The effective electron mass of 11 crystals that contain oxygen is calculated one candidate at a time, with r2SCAN in VASP, until one comes within 0.06 mₑ of 0.56 mₑ. Values of minimum direct gap from earlier calculations are available for all candidates and are given below.

\begin{tabular}{lrr}
\hline
candidate & structure & minimum direct gap (eV) \\
\hline
InNO4 & P3\_121 & 2.79 \\
NaZnBO3 & C2/c & 3.76 \\
SrZnO2 & R-3m & 3.35 \\
TiGeO4 & P312 & 4.59 \\
Ca2ZrHfO6 & Fm-3m & 4.06 \\
SnSiO4 & Pmn2\_1 & 2.85 \\
ScVO4 & Cmcm & 3.42 \\
LuMg2TaO6 & P4/mmm & 0.48 \\
Mg5ZnO6 & P-6m2 & 3.48 \\
LaLu3Y2O9 & Cm & 4.36 \\
NaScW2O8 & I-4 & 3.71 \\
\hline
\end{tabular}

In selecting candidates, use was made of the observation that crystals that contain oxygen with a larger minimum direct gap mostly have a larger effective electron mass, according to earlier results.

1. Starting with LuMg2TaO6, the calculated value is 0.27 mₑ.
2. This result is too low, so a crystal with a larger minimum direct gap is taken next: InNO4, with 2.79 eV. It gives 0.33 mₑ.
3. The result lies below the target, so ScVO4, whose minimum direct gap is larger at 3.42 eV, is calculated next. It yields 1.17 mₑ.
4. The straight line through the two latest results indicates a minimum direct gap of about 2.96 eV. Among those left, SnSiO4, at 2.85 eV, is nearest. It yields 0.32 mₑ.
5. A linear estimate from the last two results places the target near a minimum direct gap of 3.01 eV. The closest remaining candidate is SrZnO2 (3.35 eV), which gives 0.54 mₑ.

This crystal is therefore the one sought.